We seek the biaxial strain in the (001) plane at which BaTiO3 (P4mm) has a density of 5.844 g/cm³. A deviation of 0.005 g/cm³ is accepted. The density is calculated with CHGNet 0.3.0+D3(BJ), using the chgnet package. The choice of setting is limited. A run can be made at -2, -1, 0, +1 and +2 % only.

The search starts at +2 %, which gives 5.834 g/cm³.

The current value is too low. We recall that stretching a crystal usually lowers its density. This points to +1 % as the next setting, and the calculation gives 5.858 g/cm³.

Neither +1 % nor +2 % gives a result within the tolerance, although the target of 5.844 g/cm³ lies between them. No other setting lies in between. The closest result is 5.834 g/cm³, from +2 %. A straight line between the two points meets the target near +1.6 %.